Using LDA in the unnamed plane-wave code, the density is calculated for candidates from a set of 11 crystals of space group Cmmm, one after another, until one reaches 18.8 g/cm³ within 0.1 g/cm³.

For all candidates, the mean atomic mass is available in advance, as shown below.

```
candidate  mean atomic mass (u)
NbSbO4                    46.44
HfTi3N4                   47.26
NbPO4                     31.31
NbAsO4                    38.64
Al2CuIr                   77.43
Sc3GaN4                   32.58
Ga2HgAs2                  97.98
ZrTi3O8                   30.23
Te                       127.60
TaW                      182.39
ZrHfO4                    55.62
```

Earlier results for crystals of space group Cmmm show that those with a higher mean atomic mass mostly have a higher density. This guides the choice of candidates.

For the first candidate, ZrHfO4, the calculated density is 7.5 g/cm³. Because the last result is too low, the search moves to a crystal with a higher mean atomic mass, namely TaW (182.39 u). The result is 18.8 g/cm³. Since this result is within the tolerance of the target value, the search among the candidates is complete.